Locating a required band gap among crystals of three elements

Aim: to find which of 13 crystals of three elements has a band gap of 5.38 eV, within 0.20 eV. The band gap is calculated with HSE06 in VASP, one candidate at a time. No relaxation was performed at this stage. The structures had already been relaxed with PBE.

Below is the known mean atomic mass of every candidate.

| candidate | structure | mean atomic mass (u) |
|---|---|---|
| LiTaO3 | R3c | 47 |
| Hf3TiO8 | C222 | 59 |
| HfSi3C4 | P3m1 | 39 |
| Y2InN3 | Immm | 56 |
| SnBi2Te4 | I-4m2 | 150 |
| La3ScO6 | R-3 | 56 |
| Hg7Te5Se2 | R3m | 157 |
| Si4GeSn | Imm2 | 51 |
| CaMg2Sb2 | P-3m1 | 66 |
| Al2AsN | P3m1 | 36 |
| In5As2P3 | I-4m2 | 82 |
| Si3SnO8 | Pmm2 | 28 |
| TaNbSb2 | Imm2 | 129 |

For crystals of three elements, previous results show that the band gap is mostly smaller where the mean atomic mass is higher. The next candidate is chosen with this in mind.

Candidate 1: Hf3TiO8. Result: 4.59 eV. Too low. Moving to a lower mean atomic mass, the search takes LiTaO3, whose mean atomic mass is 47 u, and obtains 5.25 eV. That identifies the crystal in question, and the search stops here.